The question addressed is which of 14 crystals that contain iodine reaches a minimum direct gap of 1.37 eV, within 0.07 eV. The minimum direct gap is obtained candidate by candidate from r2SCAN calculations in Quantum ESPRESSO. All structures were first relaxed using PBE+D3(BJ), and the present calculations were performed on these relaxed structures. The following table gives the known mean atomic mass for every candidate.

```
candidate    structure  mean atomic mass (u)
BaZrI2O2          P4mm                 85.73
SrZrI2O2          P4mm                 77.44
SrHI            P4/nmm                 71.84
ZrIN              Pmmn                 77.38
AgI             P4/nmm                117.39
AgI          rock salt                117.39
AgI             P6_3mc                117.39
AgI           wurtzite                117.39
CaZrI2O2          P4mm                 69.52
AgI        zinc blende                117.39
HfTiI8              C2                124.16
ZrTiI8              C2                115.43
Ag4I3Cl           P3m1                105.95
AgI          CsCl type                117.39
```

The choice of candidates is guided by earlier results for crystals that contain iodine, in which a higher mean atomic mass mostly accompanies a smaller minimum direct gap.

Starting with CaZrI2O2, one obtains a minimum direct gap of 2.75 eV.

Since the result is too high, the search moves to a higher mean atomic mass. The candidate Ag4I3Cl, whose mean atomic mass is 105.95 u, gives 1.50 eV.

Drawing a straight line through the two most recent results, one expects the target at a mean atomic mass of roughly 109.74 u. Among those left, ZrTiI8 (115.43 u) is nearest, and its result is 1.34 eV.

The search among the crystals is therefore complete, with this crystal meeting the target of 1.37 eV.